This brief searches 8 crystals of space group P-3m1 that contain carbon for one whose product of resistivity and mean free path is 9.95 ×10⁻¹⁶ Ω m², to within 0.70 ×10⁻¹⁶ Ω m². Each candidate is calculated in turn with PBEsol, using GPAW.

Below, the volume per atom of each candidate is given as found in earlier calculations.

```
candidate,volume per atom (Å³)
ZrTa2C3,11.476
ZrHf2C3,12.432
HfTa2C3,11.364
VMoC2,9.725
TiTa2C3,10.652
Ta2MoC3,10.691
Hf2TaC3,11.818
Hf2TiC3,11.541
```

For crystals of space group P-3m1 that contain carbon, earlier results suggest that the volume per atom and the product of resistivity and mean free path tend to rise together. Candidates with a larger volume per atom are therefore expected to have a larger product of resistivity and mean free path.

We start with Hf2TiC3, which gives 25.04 ×10⁻¹⁶ Ω m².

This is too high, so a crystal with a smaller volume per atom is tried next: VMoC2, whose volume per atom is 9.725 Å³. It gives 7.35 ×10⁻¹⁶ Ω m².

Too low. A larger volume per atom should help, so Ta2MoC3 (10.691 Å³) comes next and yields 8.19 ×10⁻¹⁶ Ω m².

This is too low, so a crystal with a larger volume per atom is tried next: HfTa2C3, whose volume per atom is 11.364 Å³. It gives 10.49 ×10⁻¹⁶ Ω m².

This crystal meets the target within the tolerance, which ends the search after four runs.